Locating, among crystals of space group I4/mmm, a crystal of given density

Among 13 crystals of space group I4/mmm, I looked for one with a density of 9.6 g/cm³ within 0.4 g/cm³, calculating the density with MACE-MPA-0 in MACE for one candidate at a time.

For all candidates the mean atomic mass is available beforehand. I list it in the following table.

```
candidate   mean atomic mass (u)
IrRe3                     187.71
PdPb3O4                    99.00
Ti2Pb3O7                   69.11
Ta2PbAs2O9                 61.64
NdAu2Sn2                  155.12
TlCu2Te2                  117.33
BaMn2As2                   79.41
Sr2CrO4                    41.60
NiCuIr2                   126.67
Sr2CaN2                    48.67
RuGe2                      82.11
GeSn3Se4                   93.08
CaMn2Ga2                   57.88
```

Within crystals of space group I4/mmm, earlier calculations show that the density mostly rises together with the mean atomic mass, such that a higher mean atomic mass means a higher density. The search followed this trend.

The search opened with IrRe3, which yielded 21.0 g/cm³. The value exceeds the target. I therefore chose a candidate with a lower mean atomic mass, namely RuGe2 (82.11 u), and obtained 8.9 g/cm³. Drawing a straight line through the two most recent points, I expect the target at a mean atomic mass of roughly 88.22 u. I therefore calculated GeSn3Se4, whose mean atomic mass of 93.08 u is the closest left, and obtained 5.9 g/cm³. The calculation for GeSn3Se4 departs from the rule of thumb, moving away from the target. Other factors besides the mean atomic mass evidently play a role. I proceeded with the search. Since the result is below the target, the next candidate was NiCuIr2, with a higher mean atomic mass of 126.67 u. This gave 16.2 g/cm³. A straight line through the last two results puts the target at a mean atomic mass of about 105.15 u. Of the remaining candidates, PdPb3O4 comes closest, at 99.00 u, and it gave 9.8 g/cm³. The crystal thus meets the criterion, and the search was complete after five runs.